Among 8 crystals of space group P4/nmm that contain selenium, the question is which has a minimum optical phonon frequency of 68.7 cm⁻¹, within 2.0 cm⁻¹. To answer it, candidates are calculated in turn with PET-OMAD-S in UPET. Previous calculations provide the bulk modulus of each candidate. They are listed in the table below.

\begin{tabular}{lr}
\hline
candidate & bulk modulus (GPa) \\
\hline
KLiSe & 24.6 \\
HfSnSe & 104.7 \\
HfSiSe & 115.0 \\
RbLiSe & 22.9 \\
ZrSiSe & 108.6 \\
TiSiSe & 117.2 \\
NaLiSe & 31.4 \\
CsLiSe & 20.4 \\
\hline
\end{tabular}

To choose among the candidates, we use what earlier results for crystals of space group P4/nmm that contain selenium show: a higher bulk modulus mostly comes with a higher minimum optical phonon frequency.

The search starts with KLiSe, which gives 90.0 cm⁻¹. That is too high, so the next candidate has a lower bulk modulus: CsLiSe, with 20.4 GPa. It gives 60.0 cm⁻¹. Since the result lies below the target, we turn to a crystal with a higher bulk modulus. This is RbLiSe, at 22.9 GPa, and it gives 68.3 cm⁻¹. This crystal is the one that was looked for, so the search ends here.